Looking among crystals of space group F-43m that contain oxygen for a given lattice parameter a

The question is which of 9 crystals of space group F-43m that contain oxygen has a lattice parameter a of 7.99 Å, within 0.02 Å. We calculate the lattice parameter a one candidate at a time, with PET-OMAD-S in UPET.

For every candidate we already have the mean atomic mass, and the table gives it.

```
candidate,mean atomic mass (u)
BaTiSnPbO6,61
BaSrZrSnO6,53
KLaTiSnO6,44
KLaHfTiO6,50
K2GaBO4,28
SrTiNbSnO6,44
ZnSO4,27
CsRbW4O12,64
BaSrHfSnO6,62
```

Among crystals of space group F-43m that contain oxygen, a higher mean atomic mass has mostly gone with a larger lattice parameter a in earlier results. We use this to decide which candidate to try. For BaTiSnPbO6, the first candidate, the lattice parameter a is 8.05 Å. The result exceeds the target. Next comes BaSrZrSnO6, with a lower mean atomic mass of 53 u, and it gives 8.24 Å. With BaSrZrSnO6, the value went the wrong way despite the rule of thumb. Evidently the mean atomic mass is not the only factor, and the search goes on. We are above the target, so we move to a lower mean atomic mass and take KLaHfTiO6 (50 u). The result is 7.99 Å. With this crystal the target of 7.99 Å is met, and the search ends after three runs.